# Biaxial strain in the (001) plane and the density of CsW2O6 (Fd-3m)

We seek the biaxial strain in the (001) plane at which CsW2O6 (Fd-3m) has a density of 6.627 g/cm³, within 0.020 g/cm³. The answer comes from PET-OMat-S calculations in UPET. Only the settings -2, -1, 0, +1 and +2 % are available for runs.

The search begins at 0 %, with a result of 6.816 g/cm³.
The current result is too high. Because stretching a crystal usually lowers its density, the search turned to +1 %, which gave 6.726 g/cm³.
Drawing a straight line through the last two results gives about +2.1 %. The run at +2 %, the nearest setting, yields 6.639 g/cm³.
The run at +2 % gives 6.639 g/cm³, close enough to 6.627 g/cm³. In total, three runs were needed.

The table below lists all runs in the order they were made.

| strain (%) | density (g/cm³) |
|---|---|
| 0 | 6.816 |
| 1 | 6.726 |
| 2 | 6.639 |